Using PW91 in SIESTA, I calculate the volume per atom of 10 crystals of three elements one by one until one comes to 25.245 Å³, within 0.900 Å³. The mean atomic mass is known for all candidates. The table below shows it.

| candidate | mean atomic mass (u) |
|---|---|
| AlIn4P5 (I-4) | 64.1 |
| In2AsP (R-3m) | 83.9 |
| InCuPd2 (P-6m2) | 97.8 |
| ScAlO3 (R32) | 24.0 |
| Ga3AsP2 (Imm2) | 57.7 |
| VInO4 (Cmmm) | 38.3 |
| RbAuSe (Cmcm) | 120.5 |
| TiNiSb (half-Heusler) | 76.1 |
| BaSbBr (Fdd2) | 113.0 |
| SrSi2Ge2 (P-3m1) | 57.8 |

Among crystals of three elements, earlier results show that a higher mean atomic mass mostly comes with a larger volume per atom. So I use the mean atomic mass to decide which candidate to try.

1. I start with SrSi2Ge2. The calculation gives 23.686 Å³.
2. The result is below the target. I therefore choose AlIn4P5, with a higher mean atomic mass of 64.1 u, and get 25.562 Å³.

This is the crystal I was after, which ends the search.